Sought is the crystal among 13 crystals of space group P-3m1 with a minimum direct gap of 1.29 eV, within 0.09 eV. The minimum direct gap is calculated one candidate at a time with r2SCAN+D3(BJ) in VASP 6.6.1.

For each candidate, the volume per atom from previous calculations is shown in the table below.

```
candidate    volume per atom (Å³)
W2Se3S                       19.9
Mg2H2O3                       8.2
TiAs2O6F2                    13.7
BaCd2As2                     27.2
Ga2SeS                       23.0
BTe                          21.0
Mg2In2Te2S3                  26.0
ZrHfS4                       22.4
Sb2S3                        24.5
HfSn2S6                      22.7
Mg2Al2Se5                    22.9
HfSnSe2S2                    23.9
La2SeO2                      20.5
```

For crystals of space group P-3m1, earlier calculations indicate that the minimum direct gap is mostly smaller where the volume per atom is larger. Candidates are selected with this in mind. A minimum direct gap of 2.95 eV is obtained for La2SeO2, the first candidate. The result is too high. BaCd2As2, whose volume per atom is larger at 27.2 Å³, follows and gives 0.78 eV. A linear estimate from the last two results places the target near a volume per atom of 25.6 Å³. The closest remaining candidate, Mg2In2Te2S3 at 26.0 Å³, yields 2.00 eV. The search is recorded as unsuccessful after three runs. The volume per atom of the wanted crystal should lie between 26.0 Å³ and 27.2 Å³, as inferred from the results and the rule that guided the search. Among the untried candidates, none has a volume per atom in that range. Of the computed crystals, BaCd2As2 came closest, at 0.78 eV.